I looked for a crystal among 15 crystals of space group Cm with a transverse speed of sound of 3.52 km/s within 0.08 km/s, calculating one candidate at a time with MACE-MPA-0+D3(BJ) in MACE. For each candidate, the volume per atom is known from previous calculations:

```
candidate      volume per atom (Å³)
Al3In3SbAs2P3                  25.1
In3Sb3Te4SeS4                  27.1
Al3Ga3SbAs5                    23.7
ScTaNbAlO8                     13.0
ScGa2InO6                      11.9
Y4S5O                          21.5
La4C4SO3                       19.0
Zn3In3AsP2Te3                  27.5
Si7SnC8                        11.0
In6SbAs4P                      29.0
HfIn4Si2GeO14                  13.2
YAl2Ga4InN8                    12.3
AlIn5P2N4                      17.2
ZnCdHgTe3                      32.8
Mg2ScGa3O8                     11.1
```

Earlier results for crystals of space group Cm show that those with a larger volume per atom mostly have a lower transverse speed of sound. I used this to choose the candidates. I started with ZnCdHgTe3. Its transverse speed of sound comes out as 1.49 km/s. That is too low, so the next candidate has a smaller volume per atom: La4C4SO3, at 19.0 Å³. It gives 1.94 km/s. Below the target. Si7SnC8 has a smaller volume per atom, 11.0 Å³, and gives 6.05 km/s. The last two results give a linear estimate of about 15.9 Å³ for the volume per atom. Among the remaining candidates, AlIn5P2N4 is nearest at 17.2 Å³. It gives 2.44 km/s. A straight line through the last two results puts the target at a volume per atom of about 15.3 Å³. Of those left, HfIn4Si2GeO14 comes nearest (13.2 Å³), and it gives 2.83 km/s. The value is too low, so a smaller volume per atom is needed. Mg2ScGa3O8, at 11.1 Å³, gives 3.58 km/s. This is the crystal in question. The search is finished after six runs.